This section traces a search for the pressure at which the mean nearest-neighbour distance of Au4NCl (I-4m2) equals 2.160 Å, within 0.003 Å, based on LDA calculations performed in SIESTA 5.4.2. It should be kept in mind that the calculations were restricted to 0, 4, 8 and 16 GPa.

The search opens with a run at 8 GPa, which gives 2.146 Å. The current value is too low, and the physics offers a clear guide here: pressure usually brings the atoms closer together. Following this, the search turns to 0 GPa, where the value is 2.175 Å. The last two runs, joined by a straight line, point to roughly 4.1 GPa. At 4 GPa, the closest setting available, the value is 2.160 Å. The value falls within the tolerance, and the search stops here, having used three runs.

All runs mentioned in this section appear in the table below, listed chronologically.

<table>
<tr><th>pressure (GPa)</th><th>mean nearest-neighbour distance (Å)</th></tr>
<tr><td>8</td><td>2.146</td></tr>
<tr><td>0</td><td>2.175</td></tr>
<tr><td>4</td><td>2.160</td></tr>
</table>